For Cu3AsP (P-6m2), the pressure is varied until the calculated volume per atom equals 17.0 Å³ within 0.1 Å³. All runs use MACE-MPA-0 in MACE 0.3.16. Calculations are available only at the following settings: 0, 2, 4 and 8 GPa.

The search begins at 2 GPa, which gives 17.3 Å³.

The value so far is too high. Since pressure lowers the volume per atom, the next run uses 8 GPa, which gives 16.3 Å³.

Drawing a straight line through the two most recent results gives an estimate of about 3.8 GPa. At 4 GPa, the nearest setting available, the value is 16.9 Å³.

The result agrees with the target of 17.0 Å³ within the tolerance, so no further runs are needed.